**How we picked a crystal by its effective electron mass from crystals that contain gallium**

The search ran over 8 crystals that contain gallium, looking for an effective electron mass of 0.244 mₑ within 0.007 mₑ. Candidates were calculated one after another with LDA in PySCF. Before any of this, the crystal structures had been relaxed with PBEsol. From earlier calculations we already had the minimum direct gap of each candidate, listed below.

```
candidate,structure,minimum direct gap (eV)
Al2GaInN4,P-42m,1.98
AlGaIn2N4,P3m1,0.52
AlGa2N3,P6_3mc,2.51
YAl2GaN4,P-42m,2.60
GaN,wurtzite,1.89
GaAlN2,P-4m2,2.88
Al3GaSb2As2,P-4m2,0.72
Ga2AsP,P-4m2,0.87
```

Among crystals that contain gallium, earlier results showed a larger minimum direct gap mostly going with a larger effective electron mass, and that guided which candidate we picked.

The search began with Ga2AsP, at 0.058 mₑ.

With the result below the target, we chose YAl2GaN4, which had a larger minimum direct gap at 2.60 eV, and got 0.242 mₑ.

So this was the crystal we had been looking for.